Calculations with PBEsol in VASP are used to find the strain along [010] under uniaxial stress at which the transverse strain of WMo3N4 (P2/m) comes to -0.267 %, within 0.030 %. The choice is limited to -1, -0.5, +0.5 and +1 %, since these are the only settings at which runs can be made.

The first run, at -1 %, gives 0.259 %.

It is known that a crystal that is stretched in one direction usually shrinks across it. As the value obtained so far is too high, the search moves to -0.5 %, and the result there is 0.128 %.

Following a straight line through the last two runs, the target lies near +1.01 %. The next run uses +1 %, the nearest setting, and gives -0.249 %.

The result lies within the tolerance, and the search stops here.